Task: among 11 nickel-doped crystals that contain nitrogen, find one with a change in volume per atom of 0.435 %, within 0.040 %. Method: r2SCAN. Program: the unnamed code. One candidate per run. Table: distance to the site's neighbours for each candidate, from earlier calculations.

| candidate | crystal structure | defect | mean distance to neighbours (Å) |
|---|---|---|---|
| CuPN2 | I-42d | Ni-doped, cell of 64 atoms | 2.0752 |
| NbN | WC type | Ni-doped, cell of 36 atoms | 2.3207 |
| VWN2 | Imm2 | Ni-doped, cell of 32 atoms | 2.2271 |
| BN | wurtzite | Ni-doped, cell of 72 atoms | 1.7919 |
| GaN | zinc blende | Ni-doped, cell of 32 atoms | 1.9428 |
| WN | WC type | Ni-doped, cell of 36 atoms | 2.2757 |
| AlN | wurtzite | Ni-doped, cell of 72 atoms | 1.9411 |
| SiN2 | Pa-3 | Ni-doped, cell of 48 atoms | 1.9248 |
| Ge3N4 | P6_3/m | Ni-doped, cell of 42 atoms | 1.8627 |
| V2N3 | P-3m1 | Ni-doped, cell of 35 atoms | 2.1161 |
| TiN | rock salt | Ni-doped, cell of 32 atoms | 2.1230 |

Guide for the search: in earlier results for nickel-doped crystals that contain nitrogen, the change in volume per atom is mostly smaller where the distance to the site's neighbours is larger.

First candidate: Ni-doped BN. Its change in volume per atom comes out at 2.054 %.

The last result is too high, so the search moves to a larger distance to the site's neighbours. Ni-doped VWN2 (2.2271 Å) gives 0.185 %.

A straight line through the last two results puts the target at a distance to the site's neighbours of about 2.1689 Å. Of the candidates left, Ni-doped TiN comes nearest with 2.1230 Å, and it gives -0.224 %.

The result for Ni-doped TiN moved away from the target. This goes against the rule of thumb. So the distance to the site's neighbours is not all that counts. The search goes on. To raise the value, the next candidate has a smaller distance to the site's neighbours. This is Ni-doped GaN at 1.9428 Å, giving -0.222 %.

Below the target. Next candidate: Ni-doped Ge3N4, with a smaller distance to the site's neighbours of 1.8627 Å. Result: 0.448 %.

It matches 0.435 % within the tolerance. The search ends with this crystal.